## Screening of crystals of three elements for a chosen longitudinal speed of sound

Using UPET 0.3.1 with PET-OMat-S, the longitudinal speed of sound was computed candidate by candidate to find which of 12 crystals of three elements comes to 5.5 km/s within 0.2 km/s.

The mean nearest-neighbour distance of each candidate, known from earlier calculations, is listed in the following table.

| candidate | mean nearest-neighbour distance (Å) |
|---|---|
| NiPd2Pt (Pmm2) | 2.68 |
| ZrSiGe2 (Amm2) | 2.53 |
| Ti2AlN3 (C2/m) | 2.05 |
| GaIn2P3 (I-4m2) | 2.49 |
| HfV4N5 (I4/m) | 1.99 |
| Ni3PdGe4 (Pm) | 2.40 |
| Hf5SnN8 (F-43m) | 2.13 |
| Cu4GeTe5 (R-3m) | 2.77 |
| CsCdBr3 (cubic perovskite) | 3.04 |
| CoNiCu2 (I-4m2) | 2.52 |
| ZnIr3N (Pm-3m) | 2.21 |
| Ca3Te2Se (P-6m2) | 3.12 |

For crystals of three elements, earlier results indicate that the longitudinal speed of sound is mostly lower where the mean nearest-neighbour distance is larger. This relation was used to choose candidates.

For ZnIr3N, the first candidate, the result is 4.5 km/s.

Since the value falls short, a candidate with a smaller mean nearest-neighbour distance comes next. That is HfV4N5 (1.99 Å), which gives 7.5 km/s.

From a straight line through the two most recent results, the target corresponds to a mean nearest-neighbour distance of roughly 2.14 Å. The nearest remaining candidate, Hf5SnN8 (2.13 Å), gives 5.6 km/s.

The search thus ends with this crystal, which meets the target within the tolerance.